In this example we search 10 crystals that contain gallium for one with an effective hole mass of 0.59 mₑ, within 0.02 mₑ. Each candidate's effective hole mass is calculated in turn with LAK in VASP. These calculations start from crystal structures that had been relaxed with another method, namely r2SCAN.

Here is the minimum direct gap of each candidate, as found in earlier calculations.

<table>
<tr><th>candidate</th><th>structure</th><th>minimum direct gap (eV)</th></tr>
<tr><td>Ga2InBN4</td><td>P3m1</td><td>1.527</td></tr>
<tr><td>AlGa4Sb5</td><td>R3m</td><td>0.747</td></tr>
<tr><td>ScGaBN3</td><td>P-3m1</td><td>1.080</td></tr>
<tr><td>AlGa2Sb2As</td><td>Imm2</td><td>0.840</td></tr>
<tr><td>AlGa2BSb4</td><td>Cm</td><td>0.436</td></tr>
<tr><td>AlGaBN3</td><td>P3m1</td><td>4.151</td></tr>
<tr><td>Al2GaN3</td><td>C222</td><td>4.267</td></tr>
<tr><td>AlGaSbAs</td><td>Cm</td><td>0.535</td></tr>
<tr><td>AlGaIn3P5</td><td>Imm2</td><td>2.058</td></tr>
<tr><td>ZnGaInTe4</td><td>I-4</td><td>1.606</td></tr>
</table>

We can use earlier results for crystals that contain gallium here: those with a larger minimum direct gap mostly have a larger effective hole mass, so this guides the choice.

The search starts with Al2GaN3, for which we obtain 0.67 mₑ. We are above the target, so we go to AlGaBN3, whose minimum direct gap is smaller at 4.151 eV. This gives 0.60 mₑ. That is within the tolerance. AlGaBN3 has the required value, 0.60 mₑ, found in two runs.